Calculations with MACE-MPA-0+D3(BJ) in MACE 0.3.16 are used to find the share of Al replaced by In at which AlN (wurtzite) has a density of 6.40 g/cm³, to within 0.10 g/cm³. No settings other than 0, 16.7, 66.7, 83.3 and 100 % were considered in the runs.

The search is started at 0 %, which gives 3.27 g/cm³. The first run was made at the extreme setting and gave a value that is too low, so only settings on one side remain. The next run, at 16.7 %, gives 4.14 g/cm³. From the last two runs, a straight line suggests about 60 %. The closest setting available is 66.7 %, which yields 6.05 g/cm³. A linear estimate from the last two runs places the target at about 76 %, so the nearest available setting, 83.3 %, is used. It gives 6.44 g/cm³. The target of 6.40 g/cm³ is met within the tolerance, and the search is stopped.